This memo tracks a search over 11 crystals of space group I-4m2. Target band gap: 0.84 eV, within 0.08 eV. Runs use PBE in FLEUR, one crystal at a time. The crystal structures were relaxed beforehand with PBEsol. The search starts from the known mean atomic mass of each crystal, listed here.

```
candidate  mean atomic mass (u)
Al2GaAsP2                 43.43
GaIn2P3                   65.38
AlIn2P3                   58.26
MgZn2Se2S                 57.51
TiGe                      60.25
NbInO4                    45.29
Ga2InB2P5                 43.08
SiPb                     117.64
MgHg4Te5                 146.47
Au2PdPbO4                 96.44
TaMnC                     82.63
```

Earlier results for crystals of space group I-4m2 show that a higher mean atomic mass mostly goes with a smaller band gap. This guides the choice.

Start: NbInO4, with a band gap of 2.06 eV. Too high. We choose Au2PdPbO4, with a higher mean atomic mass of 96.44 u. It gives 0.00 eV. A straight line through the last two results puts the target at a mean atomic mass of about 75.58 u. Of those left, TaMnC comes nearest (82.63 u). It gives 0.00 eV. The value falls short. A crystal with a lower mean atomic mass should help. MgZn2Se2S, at 57.51 u, gives 1.96 eV. Linear estimate from the last two results: mean atomic mass near 71.86 u. Closest remaining candidate: GaIn2P3, at 65.38 u. Result: 0.86 eV. This is the crystal that was looked for. The search ends after five runs.